Selecting a crystal from crystals of space group R3m that contain phosphorus by its band gap

The task is to identify, among 13 crystals of space group R3m that contain phosphorus, a crystal whose band gap equals 2.486 eV within 0.100 eV. Calculations are performed with WC in Quantum ESPRESSO for one candidate at a time. The crystal structures were taken from an earlier relaxation with PBEsol.

To guide the search, we use the mean atomic mass, which is known for each candidate and is shown below.

```
candidate    mean atomic mass (u)
Al2SbP                      51.67
Ga5As4P                     67.93
AlGa4Sb3P2                  73.31
B12SbP                      20.18
Al2GaInP4                   45.30
Ga3InP4                     55.99
K3Li3AsP                    30.50
LuScPCl                     71.59
Rb2K2ZnP2                   53.78
In5As4P                     90.48
NaPCO                       20.49
GaBP2                       35.62
Al3In2As3P2                 59.73
```

Earlier results for crystals of space group R3m that contain phosphorus show that those with a higher mean atomic mass mostly have a smaller band gap, and this guides the choice of the next candidate.

We begin with Al2GaInP4, and the calculation gives 1.104 eV. This is too low, so the next candidate should have a lower mean atomic mass. We choose B12SbP, whose mean atomic mass is 20.18 u, and obtain 2.551 eV. The crystal therefore matches the target within the tolerance and is the one the search was looking for.